Which of 10 crystals that contain oxygen has a Young's modulus of 178 GPa, within 5 GPa? The Young's modulus is calculated for one candidate at a time with SevenNet-0 in SevenNet.

Earlier calculations give the following values of formation energy for the candidates.

```
candidate,formation energy (eV/atom)
K2TaNbO6 (P4/mmm),-2.586
Ca6Ge2SO (Fm-3m),-1.285
TiSnPb2O6 (P4mm),-1.888
LaCuO3 (cubic perovskite),-2.022
Ca3BPO3 (P6_3/mmc),-2.357
Sr2ZrHfO6 (C2/m),-3.350
BaRu2PbO6 (Imm2),-1.364
Mg6Zn3CdO10 (Pm),-2.123
Ba2NbO4 (I4/mmm),-2.749
MgAlInO4 (R3m),-2.434
```

Guiding the choice is a trend seen in earlier results for crystals that contain oxygen: a higher formation energy mostly goes with a lower Young's modulus. Starting with Ca3BPO3, the calculation gives 89 GPa. For Sr2ZrHfO6, chosen for its lower formation energy of -3.350 eV/atom after a result that was too low, the calculation gives 210 GPa. With the value above the target, Ba2NbO4 is tried next for its higher formation energy of -2.749 eV/atom. The result is 103 GPa. For a target of 178 GPa, the expected formation energy range is -3.350 eV/atom to -2.749 eV/atom, given the results so far and the rule that steered the search. Among the candidates not yet tried, none lies in it. The closest computed value is 210 GPa, belonging to Sr2ZrHfO6.